Selection of a crystal by effective electron mass from crystals of two elements

Among 14 crystals of two elements, we search for one with an effective electron mass of 0.555 mₑ, within 0.030 mₑ. Candidates are calculated one at a time with LDA in Quantum ESPRESSO. Before the calculations, each structure was relaxed with PBEsol. The table lists the band gap of the candidates, taken from earlier calculations.

```
candidate    structure  band gap (eV)
GeO2             I-42d           3.67
ZnS             P6_3mc           1.99
GeO2          P4_12_12           3.30
LiCl         rock salt           6.21
ZrS2            Pca2_1           0.79
BaTe         rock salt           1.40
CdTe       zinc blende           0.49
MgTe          wurtzite           2.27
RbH          rock salt           2.49
CdS             P6_3mc           0.85
CO2           P4_12_12           6.46
SiO2          P4_12_12           5.38
GaP        zinc blende           1.43
BaO2            I4/mmm           2.03
```

In crystals of two elements, earlier results link a larger band gap mostly to a larger effective electron mass. This trend guides which candidate comes next.

GeO2 (P4_12_12) comes first and gives 0.442 mₑ. The value is below the target. A candidate with a larger band gap, GeO2 (I-42d) at 3.67 eV, gives 0.486 mₑ. This is too low, so a crystal with a larger band gap is next: SiO2, at 5.38 eV. It gives 0.545 mₑ. This crystal satisfies the target within tolerance and is the one sought.